Screening crystals that contain bromine for a target maximum zone-centre phonon frequency without LO shift

Which of 14 crystals that contain bromine has a maximum zone-centre phonon frequency without LO shift of 341.10 cm⁻¹, within 30.00 cm⁻¹? The maximum zone-centre phonon frequency without LO shift is calculated with PBEsol in VASP 6.6.1, one candidate at a time.

The mean nearest-neighbour distance of each candidate is known from earlier calculations:

| candidate | structure | mean nearest-neighbour distance (Å) |
|---|---|---|
| Au4BrN | P-43m | 2.06 |
| Cs2SnI4Br2 | Imm2 | 3.04 |
| Na3BrCl2 | P-6m2 | 2.84 |
| Tl2SnBr6 | Fm-3m | 2.84 |
| CuPb2BrO2 | R-3m | 2.24 |
| Ag2IBr | R3m | 2.70 |
| NaAgBrCl | R3m | 2.79 |
| KBr | zinc blende | 3.17 |
| KAs4BrO6 | P6/mmm | 2.07 |
| Li3BrO | Pm-3m | 2.13 |
| CsBrO3 | R3m | 1.98 |
| K2SnI4BrCl | I4mm | 2.96 |
| MgAgHBr2 | Pmmm | 2.43 |
| Mg2BrCl3 | P-6m2 | 2.44 |

Earlier results for crystals that contain bromine show that a larger mean nearest-neighbour distance mostly goes with a lower maximum zone-centre phonon frequency without LO shift. This guides the choice among the candidates. Starting with Li3BrO gives 483.52 cm⁻¹. Too high, hence a larger mean nearest-neighbour distance. CuPb2BrO2, at 2.24 Å, gives 638.29 cm⁻¹. Contrary to the rule of thumb, the value for CuPb2BrO2 departs from the target. Other factors than mean nearest-neighbour distance matter, and the search goes on. Since the value is too high, the search moves to a larger mean nearest-neighbour distance: Mg2BrCl3 (2.44 Å), giving 346.38 cm⁻¹. This crystal meets the target 341.10 cm⁻¹ within the tolerance and ends the search after three runs.